**Looking for the strain along [100] under uniaxial stress that gives Al3NiPtMo (Amm2) the wanted density of states near the Fermi level**

Looking for the strain along [100] under uniaxial stress that puts the density of states near the Fermi level of Al3NiPtMo (Amm2) at 0.49 states/eV per atom to within 0.01 states/eV per atom, using r2SCAN calculations in VASP. The available settings are limited to -2.4, -1.2, 0, +1.2 and +2.4 %, and the answer must be sought among these.

First run at 0 %: 0.52 states/eV per atom.

That is too high, and one run doesn't show which way to go, so we tried +1.2 % next. It gives 0.49 states/eV per atom. This falls within the tolerance of the target, and the search ends after two runs.